In this protocol the pressure is varied until the density of GaAs (Pa-3), calculated with PBE in GPAW, matches 5.61 g/cm³ within 0.02 g/cm³. Runs are available at 0, 1.5, 3 and 6 GPa and at no other setting.

The search opens with a run at 0 GPa, which gives 5.44 g/cm³. As the current result is too low and pressure raises the density, the search continues on the side this indicates, with 3 GPa. That run gives 5.69 g/cm³. Drawing a straight line through the two most recent results, we estimate that the target is reached near 2.0 GPa. We therefore run at 1.5 GPa, the closest available setting, and obtain 5.57 g/cm³. The target of 5.61 g/cm³ is bracketed by the results for 1.5 GPa and 3 GPa, two neighbouring settings, but both remain outside the tolerance. Of the two, 1.5 GPa comes closest with 5.57 g/cm³. Linear interpolation suggests that the target would be met at about 2.0 GPa.